Target: a volume per atom of 11.1 Å³, tolerance 1.0 Å³, among 14 crystals of space group Pm-3m. The calculations use CHGNet 0.3.0 in the chgnet package and treat one candidate at a time.

The following list shows the mean atomic mass, known for all candidates.

```
candidate,mean atomic mass (u)
Sn,118.7
MgCo3C,42.6
Gd3AlC,102.1
MgCd3F8,42.8
Sr3BiN,97.2
Mg3ZnO4,25.3
LaRh3B,91.7
BaB6,28.9
Sr3BiP,100.6
Sc3InB,52.1
Sr3BiAs,109.4
Hf4C3N,95.5
NbO,54.5
S,32.1
```

Earlier results for crystals of space group Pm-3m show a trend: the mean atomic masses and volumes per atom mostly rise together. This trend steers the choice of the next candidate.

The search begins with Sr3BiAs, whose volume per atom is 39.6 Å³. Since the value is too high, we choose Mg3ZnO4, whose mean atomic mass is lower at 25.3 u. Its result is 9.8 Å³. By a straight line through the last two results, the target lies near a mean atomic mass of 29.0 u. Closest among those left is BaB6 with 28.9 u, and it gives 11.1 Å³. This is the crystal sought. The search takes three runs in all.